## What biaxial strain in the (11-20) plane gives Zn2SiSnO6 (R3) the band gap we want?

We want the biaxial strain in the (11-20) plane at which Zn2SiSnO6 (R3) has a band gap of 1.65 eV, to within 0.03 eV, and we find it with PBEsol calculations in VASP 6.6.1. The choice is limited to the settings that can actually be calculated, namely 0, +1, +2 and +3 %.

We start at 0 % and get 2.02 eV.

The opening run sat at one end of the range of settings, and its value was too high. With only one direction left to explore, we move to +2 %, which produces 1.74 eV.

The last two runs, joined by a straight line, reach the target at roughly +2.6 %. So the next run is at +3 %, the nearest setting available, giving 1.58 eV.

The target of 1.65 eV turns out to lie in a gap between two neighbouring settings, +2 % and +3 %. Neither result is within the tolerance, so no setting qualifies. The closer one is +3 %, with 1.58 eV, and a straight-line estimate between them places the target at about +2.6 %.